At what pressure does SnF4 (C2/c) arrive at a change in volume per atom of −7.3 %, give or take 0.2 %? The search below answers this with PET-OMat-S+D3(BJ) calculations in UPET. Because runs can only be performed at 1, 2, 3 and 4 GPa, the question comes down to choosing among these settings.

The first run, at 1 GPa, gives −3.5 %. The search began at the edge of the range, where the result turned out too high. That narrowed the options to settings on one side only, and the following run, with 3 GPa, gives −7.2 %. This is within the tolerance of the target value, so no further runs are needed.